Screening elemental crystals for a target elastic constant C13

This brief searches 13 elemental crystals for an elastic constant C13 of 51.46 GPa within 4.00 GPa. Candidates are calculated one by one with PET-OMat-S in UPET. Earlier calculations give the following volume per atom for each candidate.

```
candidate  structure  volume per atom (Å³)
Pd               hcp                  15.4
Mg              R-3m                  22.7
Ni               hcp                  10.8
Au          P6_3/mmc                  18.0
Fe               hcp                  10.2
As              R-3m                  22.6
Re               hcp                  15.0
Zr            P6/mmm                  23.2
Mg               hcp                  22.7
Cu               hcp                  11.8
Co               hcp                  10.8
Al          P6_3/mmc                  16.4
Al               hcp                  16.5
```

Earlier results suggest that, within elemental crystals, the elastic constant C13 is mostly lower where the volume per atom is larger. This informs the next choice.

The first candidate is Mg (hcp), with an elastic constant C13 of 17.30 GPa. That is too low. The next candidate has a smaller volume per atom: As (22.6 Å³), which gives 30.85 GPa. The result falls short, so a smaller volume per atom is tried: Al (hcp), at 16.5 Å³, gives 53.03 GPa. The search ends with this crystal, which meets the target after three runs.